### Finding a target effective electron mass among crystals that contain tellurium

One candidate at a time, the effective electron mass of 10 crystals that contain tellurium is calculated with PBE+D3(BJ) in CP2K 2026.2 until one comes to 0.36 mₑ, within 0.03 mₑ. The structures used here come from an earlier relaxation with PBEsol.

Previously calculated band gap for each candidate:

| candidate | band gap (eV) |
|---|---|
| Zn6Te2Se3S (P1) | 0.5 |
| NaSbTeSe (R3m) | 0.8 |
| ZnCd7Te8 (P3m1) | 0.7 |
| Zn3TeSeS (P3m1) | 0.5 |
| CsGaTe2 (C2/c) | 1.4 |
| Li4TeSeO8 (Amm2) | 2.7 |
| Zn2CdHgTe4 (I-4) | 0.6 |
| CsTeCN (Pnma) | 3.0 |
| Zn2Cd2TeSe2S (P31m) | 0.9 |
| Zn2Cd2TeSe2S (P3) | 0.9 |

Trend from earlier results, limited to crystals that contain tellurium: larger band gap, mostly larger effective electron mass. Candidates are picked accordingly. For Zn3TeSeS, the first candidate, the effective electron mass comes out as 0.12 mₑ. The value is below the target, so CsGaTe2 comes next. Its band gap, 1.4 eV, is larger, and its result is 0.34 mₑ. This is the crystal sought, and the search ends.